### Finding the share of Ge replaced by Sn that gives SiGe3 (P-4m2) a chosen mean nearest-neighbour distance

The goal here is to find the share of Ge replaced by Sn at which SiGe3 (P-4m2) has a mean nearest-neighbour distance of 2.4227 Å, within 0.0100 Å. We answer this with PBEsol, using the unnamed plane-wave code. Keep in mind that the settings are fixed in advance. Only 0, 33.3, 66.7, 83.3 and 100 % can be used.

As a starting point, we take 33.3 %. The result is 2.4737 Å. The value is above the target. With only one run, the direction is not yet known, so we try 83.3 % next, which gives 2.6462 Å. That step moved away from the target. We therefore go to the other side, to 0 %, which gives 2.4178 Å. This meets the tolerance, and the search finishes.